The question here is at which shear strain between [110] and [001] the mean nearest-neighbour distance of CoSi2 (fluorite) reaches 2.280 Å, within 0.001 Å. Calculations with PBEsol in the unnamed code are used to answer it. Calculations are available only at the following settings: 0, +2.25, +4.5 and +6.75 %.

At 0 %, the first run gives 2.300 Å.
Starting at the limit of the range, the first run gave too high a value. The remaining settings all lie on one side of it. Of these, +2.25 % comes next. Its run gives 2.290 Å.
A linear estimate from the last two points puts the target near +4.5 %, so we run at +4.5 %, the closest setting, and obtain 2.280 Å.
With that, the target is met within the tolerance, and the search ends.